Finding the right biaxial strain in the (100) plane for the density of GaInSbAs (Pmm2)

In this part we want to find the biaxial strain in the (100) plane at which the density of GaInSbAs (Pmm2) reaches 5.665 g/cm³, within 0.020 g/cm³. To answer this we ran calculations with PBEsol in ABINIT 10.8.3. Our choice was restricted to the settings we could actually run, which were -2.4, -1.2, 0, +1.2 and +2.4 %.

The first run, at 0 %, gives 5.573 g/cm³.

Since stretching a crystal usually lowers its density and our value was too low, it made sense to try -1.2 % next. That run gave 5.661 g/cm³.

This is close enough to 5.665 g/cm³, and we are done after two runs.